# Pressure required for a target lattice parameter a in OsTcO6 (P4/mmm)

To find at which pressure the lattice parameter a of OsTcO6 (P4/mmm) comes to 5.19 Å, within 0.01 Å, we ran calculations with PBEsol in SIESTA. Runs are possible at 0, 4, 8 and 16 GPa and at no other setting.

Starting at 0 GPa, the calculation gives 5.29 Å. So far the result is too high. It is known that pressure usually shortens the lattice parameters, and this points to 4 GPa as the next setting. That run gives 5.26 Å.

Drawing a straight line through the last two results gives about 13.3 GPa for the target. The closest setting that can be run is 16 GPa. It gives 5.19 Å. This is within the tolerance, so the search ends here after three runs.